Finding the pressure that gives ZrP (rock salt) a set mean nearest-neighbour distance

Find, with LAK in VASP, the pressure that gives ZrP (rock salt) a mean nearest-neighbour distance of 2.6351 Å within 0.0020 Å. The search is restricted to the settings 0, 2.5, 5 and 7.5 GPa.

At 0 GPa: 2.6663 Å. Value too high. Since pressure usually brings the atoms closer together, next: 2.5 GPa, giving 2.6507 Å. A straight line through the last two runs reaches the target near 5.0 GPa. The nearest available setting, 5 GPa, gives 2.6362 Å. The target of 2.6351 Å is met within the tolerance, and the search stops here.